At which strain along [100] under uniaxial stress does Ti2N (rutile) attain a volume per atom of 11.76 Å³, to within 0.01 Å³? This was determined from LDA calculations performed with SIESTA. Calculations are available only at the following settings: -3, -1.5, 0, +1.5 and +3 %.

An initial calculation at 0 % yields 11.81 Å³. It is known that stretching a crystal usually gives it more volume. As the value so far was too high, the search moved to -1.5 %, where the result was 11.76 Å³. With the target of 11.76 Å³ reproduced within the tolerance, the search is complete.